r2SCAN calculations in the unnamed plane-wave code are used to find at which share of Sc replaced by Y the lattice parameter b of Sc2O3 (Pnma) equals 3.0901 Å, within 0.0100 Å. Calculations can be carried out only at the following settings: 0, 25, 50, 87.5 and 100 %.

The search starts at 100 %, which gives 3.3148 Å. With the first run at the end of the available range and its result too high, all remaining candidates lie on one side. 87.5 % is tried next and gives 3.2831 Å.

From a linear estimate through the last two runs, the target lies near 11 %. The run at 0 %, the closest available, gives 3.0488 Å. Drawing a straight line through the last two results points to about 15 %. At 25 %, the nearest setting available, the result is 3.1182 Å. Since 0 % and 25 % are adjacent settings whose results enclose the target of 3.0901 Å, no further setting can be tried, and neither result is within the tolerance. The closest value is 3.1182 Å, from 25 %. By linear interpolation, the target would be reached at about 15 %.